This section determines the pressure that brings the lattice parameter c of CdSe (wurtzite) to 6.949 Å, to within 0.007 Å, using PBEsol as implemented in VASP 6.6.1. Calculations are available only at the settings 0, 1, 2 and 4 GPa.

A first calculation at 4 GPa gives a value of 6.888 Å. It is established that pressure usually shortens the lattice parameters. Since the value so far is too low, the search moved to 2 GPa, where the calculation gave 6.953 Å. Since this value is within the tolerance of the target value, no further runs are needed. Exactly 6.949 Å would correspond, by interpolation between the runs, to about 2.12 GPa.